Which of 11 crystals of three elements has a shear modulus of 135.38 GPa, within 5.00 GPa? The shear modulus is calculated with PET-OMAD-S in UPET, one candidate at a time.

Earlier calculations give the volume per atom of each candidate, listed below.

| candidate | structure | volume per atom (Å³) |
|---|---|---|
| LuInN2 | P3m1 | 15.78 |
| Hf3TiB8 | P6/mmm | 9.44 |
| LaRu3B2 | P6/mmm | 13.34 |
| Zn2CdTe3 | P3m1 | 30.02 |
| Ag3BrCl2 | I4/mmm | 21.12 |
| ScGaN2 | R-3m | 10.28 |
| Cd2TeS | Cm | 29.19 |
| Al3AsP2 | I-4m2 | 21.24 |
| ZrHfO4 | I4_1/a | 10.98 |
| LiMoS2 | R-3m | 14.78 |
| TaSiC2 | I-42d | 12.12 |

For crystals of three elements, previous results indicate that the shear modulus is mostly lower where the volume per atom is larger. Candidates are chosen accordingly. Starting with LiMoS2, the result is 41.44 GPa. This is too low, so a crystal with a smaller volume per atom is taken next: Hf3TiB8, whose volume per atom is 9.44 Å³. It gives 213.23 GPa. Drawing a straight line through the two latest results gives a volume per atom of about 11.86 Å³. TaSiC2, with 12.12 Å³, is closest among those left and yields 69.73 GPa. A straight line through the last two results puts the target at a volume per atom of about 10.89 Å³. Of the candidates left, ZrHfO4 comes nearest (10.98 Å³), and it gives 76.68 GPa. Since the result is too low, ScGaN2 is chosen next for its smaller volume per atom of 10.28 Å³. The result is 97.49 GPa. The search ends here without a match. On the results so far and the rule guiding the search, the sought crystal should have a volume per atom between 9.44 Å³ and 10.28 Å³, but none of the untried candidates falls in that range. The nearest result was that of ScGaN2, at 97.49 GPa.